At what pressure does the band gap of Mg2ZnCdO4 (R-3m) come to 2.07 eV, within 0.02 eV? To find out, calculations were run with revTPSS in VASP. The crystal structures were relaxed beforehand with a different method, r2SCAN. Calculations are available only at the settings 0, 5, 10 and 15 GPa.

At 0 GPa, the first calculation yields 1.82 eV. The result of the first run, made at an end of the range, is too low. Only settings on one side are left, and 10 GPa comes next, giving 2.06 eV. Since this value is within the tolerance of the target value, no further runs are needed.